Finding the strain along [1-100] under uniaxial stress at which YSc4N5 (R-3m) reaches a target density

Target: a density of 4.678 g/cm³ ± 0.006 g/cm³ for YSc4N5 (R-3m). Runs with r2SCAN in VASP 6.6.1 vary the strain along [1-100] under uniaxial stress until the target is met. Runs are possible only at -2, -1, 0, +1 and +2 %.

At +2 %, the first result is 4.595 g/cm³. The current result is too low. It is known that stretching a crystal usually lowers its density. This points to 0 %, which gives 4.652 g/cm³. The last two runs, joined by a straight line, point to about −0.9 %. The next run, at −1 %, the nearest available setting, gives 4.682 g/cm³. This meets the target of 4.678 g/cm³ within the tolerance, and the search stops.